Crystals that contain gallium: locating a crystal with a chosen minimum direct gap

Target: a minimum direct gap of 1.185 eV, within 0.100 eV. Candidates: 15 crystals that contain gallium. Method: PBEsol in Quantum ESPRESSO, one candidate per run. Known values of volume per atom from earlier calculations:

| candidate | structure | volume per atom (Å³) |
|---|---|---|
| Sr2NbGaO6 | Fm-3m | 12.170 |
| Ga2BAs2P | Imm2 | 18.402 |
| Sc4GaInN6 | Cm | 11.111 |
| ScGa2InN4 | Pm | 13.005 |
| GaAgTe2 | I-42d | 29.935 |
| NbGaC2 | P6_3mc | 13.111 |
| Al2Ga5BiO12 | R3 | 10.092 |
| Ga3AsP2 | P3m1 | 20.941 |
| Ga3InP4 | P3m1 | 21.336 |
| Y3Sc2GaN6 | Cm | 12.536 |
| AlGa3In2As6 | Cm | 24.458 |
| CaLiGaP2 | I-4m2 | 17.962 |
| ScAlGa2O6 | R-3 | 10.253 |
| Ga2CuAuO4 | P-6m2 | 11.444 |
| SrGa2Se4 | Cccm | 26.054 |

For crystals that contain gallium, volume per atom and minimum direct gap mostly move in opposite directions in earlier results. A larger volume per atom therefore suggests a smaller minimum direct gap.

We start with Sr2NbGaO6. It gives 3.392 eV. Too high, so a crystal with a larger volume per atom is tried: AlGa3In2As6, at 24.458 Å³, which gives 0.185 eV. A linear estimate from the last two results points to a volume per atom near 20.626 Å³. The closest remaining candidate is Ga3AsP2 (20.941 Å³). Its result is 1.180 eV. This crystal is the one sought, and the search stops.